Which of 11 crystals of space group Cm has an effective hole mass of 0.26 mₑ, within 0.02 mₑ? The effective hole mass is calculated for one candidate at a time, with PBE+D3(BJ) in VASP 6.6.1. Earlier calculations give the minimum direct gap of each candidate. The table lists these values.

```
candidate   minimum direct gap (eV)
Zr2HfSnS8                     0.811
Mo2TeSeS2                     1.238
WMo4S10                       1.243
Mo3TeSe4S                     1.180
ZnSn5O6                       1.258
AlCuI3Br                      0.912
WMo3Se2S6                     1.364
Ga2In2TeS3                    0.708
GaAsP2                        0.616
Mo3Se5S                       1.350
In6Te3Se2S                    0.759
```

Among crystals of space group Cm, a larger minimum direct gap mostly goes with a larger effective hole mass. This follows from earlier results and guides the search.

The search begins with Ga2In2TeS3. Its effective hole mass is 0.33 mₑ. The value exceeds the target. GaAsP2, whose minimum direct gap is smaller at 0.616 eV, is calculated next. It gives 0.27 mₑ. This matches the target of 0.26 mₑ. The search stops with this crystal.